Finding the biaxial strain in the (0001) plane at which Si3C (P3m1) reaches a target volume per atom

For Si3C (P3m1), we look for the biaxial strain in the (0001) plane that gives a volume per atom of 14.768 Å³ within 0.020 Å³. Each run is a calculation with r2SCAN in VASP 6.6.1. Calculations can be carried out only at the following settings: -1, -0.5, 0, +0.5 and +1 %.

The run at -1 % serves as a starting point and gives 14.523 Å³. Because the current value is too low and stretching a crystal usually gives it more volume, the setting is moved accordingly. The run at 0 % gives 14.754 Å³. This result lies within the tolerance of the target, and the search ends here.